## The biaxial strain in the (010) plane at which La2AlGa3Ni2 (Amm2) reaches a target mean nearest-neighbour distance

The aim is to find the biaxial strain in the (010) plane at which the mean nearest-neighbour distance of La2AlGa3Ni2 (Amm2) reaches 2.6671 Å, to within 0.0040 Å. This is determined from calculations with MACE-MPA-0 in MACE. Results can only be obtained for -3, -1.5, 0, +1.5 and +3 %.

A first run at 0 % yields 2.6440 Å.

At this stage the result is too low. It is known that stretching a crystal usually moves its atoms apart, so the search moved to +3 %, which gave 2.6818 Å.

The last two runs, joined by a straight line, reach the target at approximately +1.8 %. The next run is therefore at +1.5 %, which gives 2.6651 Å.

That is close enough to the target of 2.6671 Å, and the search stops after three runs.

All runs described above are listed below in the order in which they were carried out.

```
strain (%)  mean nearest-neighbour distance (Å)
0                                        2.6440
3                                        2.6818
1.5                                      2.6651
```